For CoRuSi4 (R-3m), we need the pressure at which its lattice parameter a comes to 3.705 Å within 0.006 Å. We find it with PBEsol runs in VASP 6.6.1. Only the settings 0, 5, 10 and 20 GPa are available for runs.

Starting at 0 GPa, the calculation yields 3.739 Å. So far the result is too high. Given that pressure usually shortens the lattice parameters, 5 GPa is the natural next step, and it gives 3.705 Å. That is close enough to the target of 3.705 Å, and the search stops here.